This search looked for a crystal among 11 crystals of space group I-4m2 that contain nitrogen whose density was 4.794 g/cm³ to within 0.100 g/cm³. Each candidate was calculated separately with PBEsol in Quantum ESPRESSO 7.5. Values of mean atomic mass, available in advance for all candidates, are listed here.

<table>
<tr><th>candidate</th><th>mean atomic mass (u)</th></tr>
<tr><td>HfBN2Cl</td><td>51</td></tr>
<tr><td>Al2InAs2N</td><td>55</td></tr>
<tr><td>Zr2Hf2CN2</td><td>83</td></tr>
<tr><td>YSc2AlN4</td><td>33</td></tr>
<tr><td>Mg2BiSbN4</td><td>54</td></tr>
<tr><td>YSc2InN4</td><td>44</td></tr>
<tr><td>InAg2IN2</td><td>81</td></tr>
<tr><td>B7Sb2N5</td><td>28</td></tr>
<tr><td>LiNb2InN4</td><td>45</td></tr>
<tr><td>YSc2GaN4</td><td>38</td></tr>
<tr><td>B3AsN2</td><td>23</td></tr>
</table>

In earlier results for crystals of space group I-4m2 that contain nitrogen, a higher density was mostly found where the mean atomic mass was higher. This trend guided the search.

HfBN2Cl was calculated first and gave 6.289 g/cm³. The value was too high. The search moved to a lower mean atomic mass with YSc2AlN4 (33 u), which gave 4.737 g/cm³. The tolerance was met with this crystal, and the search ended.